Looking for the biaxial strain in the (010) plane that gives V2CdO6 (C2/m) an effective hole mass of 1.16 mₑ (within 0.01 mₑ). Using revPBE in GPAW 26.7.0. Geometry came from an earlier relaxation with PBEsol, not with the method used here. We can compute at 0, +1, +2 and +3 % and at no other settings.

First run at 0 %: 1.12 mₑ.

Too low at the first run, which sat at the edge of the settings. So we can only go one way. The next run uses +2 %. Result: 1.22 mₑ.

By a straight line through the last two points, the target lies at about +0.8 %. The run at +1 %, the closest setting available, gives 1.17 mₑ.

That is within the tolerance. We stop here.

The runs above, listed in order:

\begin{tabular}{lr}
\hline
strain (\%) & hole mass (mₑ) \\
\hline
0 & 1.12 \\
2 & 1.22 \\
1 & 1.17 \\
\hline
\end{tabular}